## Screening point defects in crystals that contain scandium for a given maximum gap near the Fermi level

Using VASP with PBE, the maximum gap near the Fermi level is calculated for candidates from 10 point defects in crystals that contain scandium, one at a time, until one reaches 0.4 eV within 0.1 eV. The candidates and their distance to the site's neighbours, as obtained in earlier calculations, are tabulated below.

```
candidate   crystal structure                                            defect  mean distance to neighbours (Å)
ScBO3                    R-3c                                           16.7% N                            1.444
Sc2GaN3                 P-3m1                        Zr-doped, cell of 24 atoms                            2.235
ScAlInN3                P-3m1                         O-doped, cell of 48 atoms                            2.341
RbScCdN2                P-4m2                         K-doped, cell of 30 atoms                            3.148
YSc2In2N5                  Cm                         O-doped, cell of 30 atoms                            2.383
Y2ScInN4                I-4m2                        Hg-doped, cell of 32 atoms                            2.480
ScAlGaInS6                 R3                        Zn-doped, cell of 40 atoms                            2.521
ScIn3O6                    R3                        Ga-doped, cell of 30 atoms                            2.078
ScAlN2                     Cm                        Mg-doped, cell of 24 atoms                            2.096
ScAl2GaN4                  Pm  6.25% O, +1.6% biaxial strain in the (001) plane                            2.050
```

Previous results show a tendency, within point defects in crystals that contain scandium, for a larger distance to the site's neighbours to go with a smaller maximum gap near the Fermi level. This informs the order in which candidates are examined.

First to be calculated is ScAl2GaN4 with 6.25% O, with a maximum gap near the Fermi level of 2.5 eV. The result lies above the target. The next choice, K-doped RbScCdN2, has a larger distance to the site's neighbours of 3.148 Å and gives 0.4 eV. This meets the target of 0.4 eV to within tolerance, and the search among the crystals ends.